Objective: find the strain along [0001] under uniaxial stress at which the mean nearest-neighbour distance of K4SeS (R-3m) reaches 3.189 Å within 0.002 Å. Each run is a PBEsol calculation in Quantum ESPRESSO. Runs are available only at the following settings: -1.6, -0.8, 0, +0.8 and +1.6 %.

First run: setting +1.6 %, result 3.205 Å. Because stretching a crystal usually moves its atoms apart, and the value obtained so far is too high, the search moves to +0.8 %. This run gives 3.197 Å. Assuming a linear dependence between the last two runs gives 0.00 %. The closest setting available, 0 %, yields 3.189 Å. The search is terminated: the tolerance is satisfied after three runs.